Calculations with PBE in Quantum ESPRESSO 7.5 determine the strain along [110] under uniaxial stress at which the transverse strain of LaH3 (Fm-3m) comes to 0.438 %, within 0.040 %. The choice of setting is restricted to -1, -0.5, +0.5 and +1 %.

First run: -0.5 %, with 0.211 %. Because a crystal that is stretched in one direction usually shrinks across it, a value that is too low calls for a move to -1 %. That setting gives 0.427 %. The target 0.438 % is met within the tolerance, which ends the search after two runs.